Which of 10 germanium-doped crystals that contain aluminium has a substitution energy of 0.447 eV, within 0.100 eV? To answer this, PBE calculations are run in Quantum ESPRESSO on one candidate after another.

The following table collects the change in volume per atom of every candidate, taken from earlier calculations.

| candidate | crystal structure | defect | change in volume (%) |
|---|---|---|---|
| ScAlCl6 | R-3 | Ge-doped, cell of 32 atoms | 1.7 |
| ScAl2InN4 | Pm | Ge-doped, cell of 32 atoms | 4.9 |
| AlOs2W | Heusler | Ge-doped, cell of 32 atoms | 0.4 |
| AlN | P6_3/mmc | Ge-doped, cell of 32 atoms | 2.1 |
| CaAlF5 | C2/c | Ge-doped, cell of 28 atoms | 3.7 |
| ScAlN2 | C2/m | Ge-doped, cell of 24 atoms | 1.3 |
| VAl3 | I4/mmm | Ge-doped, cell of 36 atoms | -0.1 |
| Al4P3N | P-43m | Ge-doped, cell of 32 atoms | 0.9 |
| AlGaPN | R3m | Ge-doped, cell of 28 atoms | 1.0 |
| Al5As4P | R3m | Ge-doped, cell of 40 atoms | 0.9 |

Among germanium-doped crystals that contain aluminium, earlier results show that those with a larger change in volume per atom mostly also have a higher substitution energy. This trend guided the choice of candidates. For Ge-doped AlN, the first candidate, the substitution energy is 4.980 eV. This is too high, so a crystal with a smaller change in volume per atom is tried next: Ge-doped VAl3, whose change in volume per atom is -0.1 %. It gives 0.489 eV. Since this lies within the tolerance, the crystal in question is the one sought, and the search stops after two runs.